Using SIESTA 5.4.2 with PBE, we determine the biaxial strain in the (100) plane at which the volume per atom of NiAu (C2/m) comes to 13.99 Å³, allowing a tolerance of 0.02 Å³. Runs are limited to -3, -2, -1 and 0 %, and no intermediate settings are available.

The initial calculation at 0 % yields 14.31 Å³. Physically, stretching a crystal usually gives it more volume. As the value so far is too high, the next run was made with -1 %, which yields 14.14 Å³.

A linear estimate from the last two results places the target near -1.9 %. We therefore run at -2 %, the closest available setting, and obtain 14.00 Å³. The target value is thus reached within the tolerance, and the search ends at this point.